At which biaxial strain in the (001) plane does the Fermi velocity of LaSb (rock salt) come to 5.122 ×10⁵ m/s, within 0.007 ×10⁵ m/s? We determine this with PBEsol in GPAW. The available settings are -3, -2, -1 and 0 %, and no others.

Our first run uses −3 % and returns 4.976 ×10⁵ m/s. A first result below the target at the outermost setting leaves only one direction open. The search therefore turns to −2 % and finds 5.007 ×10⁵ m/s. The direction is right, but the step is too short. At −1 %, further along, the result is 5.058 ×10⁵ m/s. A linear estimate from the last two runs places the target near +0.3 %. We run at 0 %, the closest setting available, and obtain 5.120 ×10⁵ m/s. With this value inside the tolerance, no further run is needed.

The following table summarises all of these runs in the sequence in which they are carried out.

```
strain (%)  mean Fermi velocity (×10⁵ m/s)
−3                                   4.976
−2                                   5.007
−1                                   5.058
0                                    5.120
```